# Screening crystals that contain iridium for a given volume per atom

Which of 12 crystals that contain iridium has a volume per atom of 17.7 Å³, within 0.2 Å³? The volume per atom is calculated for one candidate at a time, with HSE06 in VASP.

Each candidate's mean atomic mass is known beforehand, as listed below.

| candidate | mean atomic mass (u) |
|---|---|
| MgZrTlIr (F-43m) | 128.0 |
| AuIrSe2 (R-3m) | 136.8 |
| RhIrSb2Se2 (P2_1) | 116.1 |
| AlIr (CsCl type) | 109.6 |
| MgZrInIr (F-43m) | 105.6 |
| TiIrSb (half-Heusler) | 120.6 |
| TaIrSi (half-Heusler) | 133.8 |
| Al4CuIr (Pmmn) | 60.6 |
| TaIrGe (half-Heusler) | 148.6 |
| AuIrTe2 (R-3m) | 161.1 |
| Al2Ir (antifluorite) | 82.1 |
| RhIr3Sb4Se4 (R3) | 123.5 |

For crystals that contain iridium, earlier results link a higher mean atomic mass with a larger volume per atom in most cases. The choice of the next candidate followed this rule.

The search starts with RhIr3Sb4Se4. The result is 19.7 Å³. This is too high. A crystal with a lower mean atomic mass is next. This is MgZrInIr, with a mean atomic mass of 105.6 u. It gives 17.8 Å³. This is the crystal that was looked for. No further crystals were checked.